The aim is to find the biaxial strain in the (0001) plane at which the volume per atom of Si2GeC (P3m1) reaches 15.335 Å³, to within 0.080 Å³. Calculations with PBE in VASP are used for this. Calculations are restricted to -3, -1.5, 0, +1.5 and +3 %, with no values in between.

The first run, at +1.5 %, gives 15.866 Å³. So far the value is too high. It is known that stretching a crystal usually gives it more volume. Accordingly, 0 % is tried next and gives 15.482 Å³. Moving on in the same direction to -1.5 % gives 15.100 Å³. No available setting gives 15.335 Å³ within the tolerance. The neighbouring settings -1.5 % and 0 % bracket it, and 0 % is the closer, with 15.482 Å³. On a straight line between them, the target is reached at about -0.6 %.